# Which of the films with (0001) faces has the wanted ionisation energy

Using HSE06@PBE in GPAW, candidates from 15 films with (0001) faces are calculated one after the other until one has an ionisation energy within 0.2 eV of 4.4 eV. No relaxation was part of these runs. The structures had already been relaxed with PBE.

The table below collects the band gap of each candidate, known from previous calculations.

```json
[
  {"candidate": "CaMg2Sb2(0001)", "crystal structure": "P-3m1", "film": "15.2 Å", "band gap (eV)": 1.89},
  {"candidate": "Si15Sb2N18(0001)", "crystal structure": "–", "film": "7 Å, Sb at the surface", "band gap (eV)": 2.25},
  {"candidate": "AlGaO3(0001)", "crystal structure": "R-3", "film": "17.9 Å", "band gap (eV)": 5.30},
  {"candidate": "SrZnCdP2(0001)", "crystal structure": "–", "film": "15 Å, Zn at the surface", "band gap (eV)": 1.16},
  {"candidate": "K3P(0001)", "crystal structure": "P6_3/mmc", "film": "5.1 Å", "band gap (eV)": 0.76},
  {"candidate": "Al5In2N7(0001)", "crystal structure": "–", "film": "15 Å, In at the surface", "band gap (eV)": 1.05},
  {"candidate": "Al2Rh4S9(0001)", "crystal structure": "–", "film": "8 Å, Al at the surface", "band gap (eV)": 1.92},
  {"candidate": "Ga3InO6(0001)", "crystal structure": "–", "film": "9 Å, In at the surface", "band gap (eV)": 3.26},
  {"candidate": "GeO2(0001)", "crystal structure": "P3_121", "film": "7.7 Å", "band gap (eV)": 4.22},
  {"candidate": "MgO(0001)", "crystal structure": "–", "film": "11 Å, Mg at the surface", "band gap (eV)": 4.88},
  {"candidate": "Ga2O3(0001)", "crystal structure": "–", "film": "9 Å, Ga at the surface", "band gap (eV)": 4.31},
  {"candidate": "MgSiO3(0001)", "crystal structure": "R-3", "film": "4.6 Å", "band gap (eV)": 4.78},
  {"candidate": "Si3N4(0001)", "crystal structure": "P6_3/m", "film": "7.3 Å", "band gap (eV)": 3.27},
  {"candidate": "SrMgCdP2(0001)", "crystal structure": "–", "film": "15 Å, Mg at the surface", "band gap (eV)": 1.82},
  {"candidate": "LiTaO3(0001)", "crystal structure": "R-3", "film": "19.3 Å", "band gap (eV)": 6.29}
]
```

Guiding the choice: in earlier results for films with (0001) faces, those with a larger band gap mostly had a higher ionisation energy.

A first calculation on MgO(0001) returns 6.9 eV.

The result lies above the target, so the search moves to a smaller band gap. Si15Sb2N18(0001), at 2.25 eV, gives 5.7 eV.

With the value too high, Al5In2N7(0001) comes next for its smaller band gap of 1.05 eV, and it gives 3.3 eV.

The two most recent results, joined by a straight line, point to a band gap of roughly 1.60 eV. SrMgCdP2(0001), with 1.82 eV, is the nearest remaining candidate, and its calculation gave 4.2 eV.

That matches the target within tolerance, and the search ends with this crystal.